**Finding the biaxial strain in the (001) plane that gives Zr3HfO8 (P1) a target mean nearest-neighbour distance**

At which biaxial strain in the (001) plane does the mean nearest-neighbour distance of Zr3HfO8 (P1) reach 2.0620 Å, within 0.0010 Å? I answer this with r2SCAN calculations in VASP 6.6.1. I could only run the calculations at -0.75, 0, +0.75 and +1.5 %.

My first run is at +1.5 % and yields 2.0818 Å. So far the result is too high, and stretching a crystal usually moves its atoms apart. I therefore tried +0.75 % next and got 2.0737 Å. From a straight line through the last two points, the target should lie at about −0.33 %. The closest setting I can use is 0 %, and it gives 2.0661 Å. A linear estimate from the last two runs puts the target near −0.40 %, so I run at −0.75 %, the closest available setting. It gives 2.0594 Å. I could not find a setting within the tolerance. −0.75 % and 0 % are adjacent settings whose results bracket 2.0620 Å, yet both miss it. −0.75 % comes closest, at 2.0594 Å. Interpolating linearly between them puts the target at about −0.46 %.